Goal: find which of 11 crystals with the rock-salt structure comes to a volume per atom of 17.144 Å³, within 0.900 Å³. I ran MACE-MPA-0 in MACE 0.3.16, one candidate after another. The candidates, with their known mean atomic mass:

| candidate | mean atomic mass (u) |
|---|---|
| CaO | 28.04 |
| MgO | 20.15 |
| SrO | 51.81 |
| PtSi | 111.58 |
| AsS | 53.49 |
| VN | 32.47 |
| LiCl | 21.20 |
| YN | 51.46 |
| BiSb | 165.37 |
| ErBi | 188.12 |
| AgTe | 117.73 |

In earlier results for crystals with the rock-salt structure, the volume per atom is mostly larger when the mean atomic mass is higher. This trend guides the choice.

1. I started with VN, which gives 8.425 Å³.
2. To bring the value up I chose AgTe, with a higher mean atomic mass (117.73 u). It gives 25.199 Å³.
3. Since the result is above the target, I picked AsS, with a lower mean atomic mass of 53.49 u. Its result is 19.158 Å³.
4. That is too high, so next is a crystal with a lower mean atomic mass: YN, with 51.46 u. It gives 14.846 Å³.
5. That is too low, so next is a crystal with a higher mean atomic mass: SrO, with 51.81 u. It gives 17.552 Å³.

Done: SrO gives 17.552 Å³, which is within tolerance, after five runs in total.